Selecting among crystals of space group I-4 by band gap

Which of 11 crystals of space group I-4 reaches a band gap of 1.825 eV, within 0.200 eV? Candidates are calculated one after another with LDA in CP2K 2026.2. Before the calculations, each structure was relaxed with PBEsol. Mean atomic mass is already known for each candidate:

\begin{tabular}{lr}
\hline
candidate & mean atomic mass (u) \\
\hline
SiGe5N8 & 35.95 \\
MnGaCu2Se4 & 70.95 \\
AlGaAg2S4 & 55.09 \\
AlAsO4 & 27.65 \\
Ga2CdSe4 & 81.11 \\
In2CdSe4 & 93.99 \\
Al4AsP3O16 & 22.16 \\
Mg2SiSnN4 & 31.43 \\
Zn2GaPN4 & 35.94 \\
Al2AsPO8 & 23.99 \\
Cu2ZnSnSe4 & 78.38 \\
\hline
\end{tabular}

The choice is guided by earlier results for crystals of space group I-4: where the mean atomic mass is higher, the band gap is mostly smaller.

1. First run: MnGaCu2Se4, giving 0.000 eV.
2. To raise the value, SiGe5N8 (mean atomic mass 35.95 u, so lower) is tried: 2.190 eV.
3. The result is above target. Next is AlGaAg2S4, with a higher mean atomic mass of 55.09 u, giving 1.211 eV.

The results and the guiding rule place the required mean atomic mass between 35.95 u and 55.09 u, for a target of 1.825 eV. No remaining candidate has a mean atomic mass in that range, so the search ends here. The nearest value obtained was 2.190 eV, for SiGe5N8.